**A target median optical transition energy for CdGeP2 (I-42d) and the biaxial strain in the (110) plane that yields it**

We vary the biaxial strain in the (110) plane for CdGeP2 (I-42d). The goal is a median optical transition energy of 4.47 eV, within 0.01 eV. The calculations use r2SCAN (shifted to the DD-r2SCANH gap) in VASP 6.6.1. The calculations can be done only at 0, +0.8, +1.6 and +2.4 %.

We begin with +2.4 %. This gives 4.31 eV. The first run used the setting at one end of the range, and its result was too low. Only settings on one side of it are left. The next run uses +0.8 %. It gives 4.47 eV. The tolerance is met. The search took two runs in total.